Which of 8 crystals that contain niobium has a formation energy of -0.4142 eV/atom, within 0.0300 eV/atom? We calculate the formation energy for one candidate at a time. Each run uses PET-OMat-S in UPET 0.3.1. The mean nearest-neighbour distance of each candidate was calculated earlier. The next table gives these values.

| candidate | structure | mean nearest-neighbour distance (Å) |
|---|---|---|
| TaNbMo2P4 | Pmm2 | 2.4947 |
| NbFeSb | half-Heusler | 2.5813 |
| Ta3NbW4 | Pmmm | 2.7864 |
| NbCo2Ru | Pmm2 | 2.6158 |
| ScNbC2 | R-3m | 2.2633 |
| NbNiPt | Imm2 | 2.7087 |
| TaNbAl4Ni2 | Cm | 2.6859 |
| ZrTaNb2N4 | P4mm | 2.2270 |

For crystals that contain niobium, earlier results link two properties. A larger mean nearest-neighbour distance mostly comes with a higher formation energy. We pick candidates with this in mind.

First comes Ta3NbW4. The calculated formation energy is -0.0631 eV/atom. Too high. We move to a smaller mean nearest-neighbour distance and choose TaNbMo2P4 (2.4947 Å). The result is -0.7945 eV/atom. A straight line through the last two results puts the target at a mean nearest-neighbour distance of about 2.6464 Å. Of the remaining candidates, NbCo2Ru comes nearest, with 2.6158 Å. It gives -0.1282 eV/atom. By a straight line through the last two results, we need a mean nearest-neighbour distance of about 2.5638 Å. NbFeSb has 2.5813 Å, the nearest value left. Its result is -0.3263 eV/atom. The search ends here without a match. Based on the results so far and the rule that guided the search, the wanted crystal should have a mean nearest-neighbour distance between 2.4947 Å and 2.5813 Å. None of the untried candidates has a mean nearest-neighbour distance in that range. The closest result was that of NbFeSb, with -0.3263 eV/atom. The search took four runs in total.